To find which of 9 crystals that contain barium reaches a band gap of 0.895 eV within 0.100 eV, we ran PBE calculations in FLEUR, one candidate at a time. All calculations started from structures that had been relaxed with PBEsol. We used the known mean atomic mass of the candidates, listed here.

| candidate | mean atomic mass (u) |
|---|---|
| BaCd2P2 (P-3m1) | 85 |
| BaNaP (P-62m) | 64 |
| Ba2TaRuO6 (Fm-3m) | 65 |
| BaSb2O6 (P-31m) | 53 |
| BaSnPCl (R3m) | 81 |
| Ba4ZrTiSn2O12 (I4/mmm) | 56 |
| BaS (rock salt) | 85 |
| BaTiPt4 (F-43m) | 161 |
| BaSrZr2O6 (I-42m) | 50 |

We used a trend from earlier results for crystals that contain barium: those with a higher mean atomic mass mostly have a smaller band gap. We started with Ba2TaRuO6, which gave 0.000 eV. The value was below the target. We moved to a lower mean atomic mass and took BaSrZr2O6 (50 u), which gave 3.593 eV. Following a straight line through the last two points, we aimed for a mean atomic mass of about 61 u. The nearest remaining crystal, BaNaP at 64 u, gave 0.878 eV. It was within the tolerance, so this crystal was the one sought and the search stopped.